### Finding the pressure at which MgSnPbBr6 (P312) reaches a target minimum direct gap

Target: a minimum direct gap of 1.661 eV for MgSnPbBr6 (P312), within 0.020 eV. Setting to vary: pressure. Each value is calculated with PBEsol in the unnamed plane-wave code. Only 0, 2, 4, 6 and 8 GPa can be used as settings.

We start at 8 GPa. The result is 1.560 eV. As the first run was made at an end of the range and fell short, there is just one direction left to explore. Trying 4 GPa gives 1.752 eV.

From the last two runs, a linear estimate gives about 5.9 GPa. The closest setting we can use is 6 GPa. This gives 1.660 eV. The tolerance is met, and no further run is needed.